The question was at which biaxial strain in the (0001) plane the mean nearest-neighbour distance of Mg3InAg4 (R-3m) comes to 2.836 Å, within 0.001 Å. I answered it by calculations with r2SCAN in VASP 6.6.1. Runs are possible only at the following settings: -0.5, 0, +0.5 and +1 %.

The first run, at -0.5 %, gave 2.843 Å.

With the extreme setting of the first run giving too high a result, every remaining candidate lay on a single side of it. Of these, +0.5 % was tried next, and the calculation returned 2.836 Å. With this result the target is met within the tolerance, after two runs.